## HgPbSe2 (P-4m2): setting the band gap by biaxial strain in the (110) plane

This section looks for the biaxial strain in the (110) plane that brings the band gap of HgPbSe2 (P-4m2) to 0.420 eV within 0.005 eV. Each run is an mBEEF calculation in VASP. Runs can only be done at the following settings: 0, +1, +2 and +3 %.

At 0 %, our first calculation gives 0.446 eV. The first run used the setting at one end of the range, and its result was already too high. That leaves only the settings on one side, so the next run uses +1 %, which gives 0.420 eV. That is close enough to 0.420 eV, and the search ends after two runs.